The following question is considered: which of 12 crystals that contain platinum has a density of 12.0 g/cm³, within 0.2 g/cm³? The density is obtained with MACE-MPA-0 in MACE, one candidate after another. Values of the mean atomic mass, known beforehand for every candidate, are collected in the following table.

| candidate | structure | mean atomic mass (u) |
|---|---|---|
| PdPt5SiGe2 | Amm2 | 139 |
| Pt2SiGe | P4/mmm | 123 |
| Fe2CoNi3Pt2 | C2/m | 92 |
| Lu2GaPt8Sb | R3m | 175 |
| CoNiPtSi6 | I4mm | 53 |
| FePt6Si | P4/mmm | 157 |
| Pt6Si3Ge | C2/m | 133 |
| MnGaPt2 | Heusler | 129 |
| CoNi3Pt2 | Cm | 104 |
| NiPtSiGe | P2_1/m | 89 |
| Ni3PtRu3Ge4 | P3m1 | 88 |
| GaNiPtRe | F-43m | 127 |

The choice is guided by a trend seen in earlier results for crystals that contain platinum: among them, a higher mean atomic mass mostly goes with a higher density.

For the first candidate, PdPt5SiGe2, the calculation gives 15.1 g/cm³. This result is too high, so a crystal with a lower mean atomic mass is taken next: CoNi3Pt2, with a mean atomic mass of 104 u. It gives 13.5 g/cm³. The value is too high. The next candidate is therefore Ni3PtRu3Ge4, whose mean atomic mass is lower, at 88 u, and for which 10.2 g/cm³ is obtained. A linear estimate from the last two results puts the target at a mean atomic mass of about 97 u. The closest remaining candidate is Fe2CoNi3Pt2 (92 u), for which 12.1 g/cm³ is obtained. This crystal meets the target of 12.0 g/cm³ within the tolerance and is thus the one that was sought. The search required four runs.